The study seeks the biaxial strain in the (001) plane at which Cr3Rh (Pm-3n) has a volume per atom of 11.948 Å³, within 0.020 Å³. We run r2SCAN+SOC in the unnamed plane-wave code to find it. Runs are available at -1, -0.5, 0, +0.5 and +1 % and at no other setting.

We start at +1 % and obtain 12.267 Å³. The value so far is too high. Since stretching a crystal usually gives it more volume, the search moves to +0.5 %, which gives 12.189 Å³.

A straight line through the last two runs reaches the target at about -1.04 %. The nearest available setting, -1 %, gives 11.960 Å³. The result lies within the tolerance, which ends the search after three runs.